### Solution: choosing the biaxial strain in the (11-20) plane that gives TiMo3 (R-3m) its wanted in-plane stress

Question: which biaxial strain in the (11-20) plane gives TiMo3 (R-3m) an in-plane stress of 5.67 GPa, within 1.00 GPa? It is answered by runs with EAM in LAMMPS. Only the following settings are available: -3, -1.5, +1.5 and +3 %.

A first calculation at -1.5 % yields -6.12 GPa.
The value so far is too low. Since more stretching needs more tensile stress, the next setting is +3 %, which gives 9.46 GPa.
A straight line through the last two runs reaches the target at about +1.9 %. The nearest available setting is +1.5 %, which gives 5.17 GPa.
That result is close enough to the target of 5.67 GPa, and the search stops after three runs.